Which pressure gives HgSe (zinc blende) a volume per atom of 29.13 Å³, within 0.05 Å³? Runs with PBE+D3 in SIESTA are used to find it. Runs are available only at 0, 0.5, 1 and 2 GPa.

The first run, at 0 GPa, gives 29.66 Å³. The last result was too high. The next setting was chosen on the side indicated by a known effect. That effect is that pressure lowers the volume per atom. With 1 GPa, the value is 29.12 Å³.

This value lies close enough to the target of 29.13 Å³. The search is complete. An exact value of 29.13 Å³ would lie at about 0.981 GPa, by interpolation between the runs.